# Locating the biaxial strain in the (001) plane that yields a desired density for ZrN (rock salt)

The aim is a density of 7.29 g/cm³ (tolerance 0.01 g/cm³) for ZrN (rock salt), to be reached by varying the biaxial strain in the (001) plane. Calculations use PBE in Quantum ESPRESSO. Calculations are available only at -0.75, 0, +0.75 and +1.5 %.

A first calculation at 0 % returns 7.21 g/cm³.

-0.75 % is chosen next because the value is too low and stretching a crystal usually lowers its density. This run gives 7.29 g/cm³. This value falls inside the tolerance, which concludes the search.